We determine the pressure at which the band gap of GaB3P2N2 (Pmm2) reaches 1.26 eV, within 0.01 eV, using GLLB-SC calculations in GPAW 26.7.0. The geometries entering these calculations had been relaxed with rVV10. Calculations are available only at 0, 2, 4 and 8 GPa.

The first run, at 0 GPa, gives 1.40 eV. Because the first run, at the end of the range, produced a value above the target, the search continued on the only side left. The run at 4 GPa gave 1.23 eV. Since the results at 0 GPa and 4 GPa bracket the target, we run at 2 GPa, between the two, and obtain 1.26 eV. This result lies within the tolerance, which ends the search after three runs.